## Reaching a target density in AlGaIn4Sb4As2 (Cm) through the biaxial strain in the (010) plane

To find the biaxial strain in the (010) plane at which AlGaIn4Sb4As2 (Cm) has a density of 5.40 g/cm³ (within 0.01 g/cm³), I ran PBEsol calculations in VASP. Only -1, -0.5, 0, +0.5 and +1 % are available as settings for the runs.

Starting at +1 %, the result is 5.36 g/cm³. So far the value is too low. The next setting follows from the fact that stretching a crystal usually lowers its density, which points to 0 %. Its result is 5.44 g/cm³. From the last two runs, a linear estimate lands at about +0.50 %. At +0.5 %, the closest setting available, the result is 5.40 g/cm³. The value is acceptably close to 5.40 g/cm³, so no further runs are needed.